This entry determines, by calculations with PET-MAD-S 1.6 in UPET 0.3.1, the share of Si replaced by Sn that brings the lattice parameter b of Si5Ge3 (Cm) to 4.204 Å within 0.030 Å. The available runs are limited to the settings 0, 40, 60, 80 and 100 %.

The initial run is made at 40 % and gives 4.087 Å. With the value too low and only one run available, the direction is unknown, and a second run at 80 % returns 4.303 Å. Drawing a straight line through the two latest results gives roughly 62 %. The run is made at 60 %, the nearest available, and returns 4.207 Å. The result meets the target within the tolerance, and the search stops here, after three runs.

For reference, the runs are set out below in the order in which they were made.

```
share replaced (%)  b (Å)
40                  4.087
80                  4.303
60                  4.207
```